## Screening crystals that contain molybdenum for a target Debye temperature

One at a time, candidates from 9 crystals that contain molybdenum are calculated with MACE-MPA-0 in MACE 0.3.16, until one shows a Debye temperature of 424 K within 9 K. Already available for all candidates is the mean atomic mass, listed here:

| candidate | mean atomic mass (u) |
|---|---|
| NbMo (P4/nmm) | 94.43 |
| Ta2MoSi6 (I4/mmm) | 69.60 |
| MnMoN2 (P-6m2) | 44.73 |
| Ti3Mo2N5 (I4/mmm) | 40.55 |
| TiNi3Ru3Mo (P4mm) | 77.89 |
| Nb2WMo2 (I4/mmm) | 112.31 |
| FeMoAsP (P3m1) | 64.42 |
| MoPb2 (P6_222) | 170.12 |
| IrMo (R-3m) | 144.09 |

Earlier results for crystals that contain molybdenum show that those with a higher mean atomic mass mostly have a lower Debye temperature. This guides the choice of the next candidate.

The calculation for IrMo, the first candidate, gives 399 K.

That is too low, so a crystal with a lower mean atomic mass comes next: Nb2WMo2, whose mean atomic mass is 112.31 u. It gives 364 K.

This step, to Nb2WMo2, went against the rule of thumb and away from the target. The mean atomic mass is therefore not everything, and the search continues. Since the value is too low, the search turns to a lower mean atomic mass, choosing TiNi3Ru3Mo (77.89 u). It gives 430 K.

The search ends with TiNi3Ru3Mo, whose value of 430 K is close enough to 424 K, after three runs.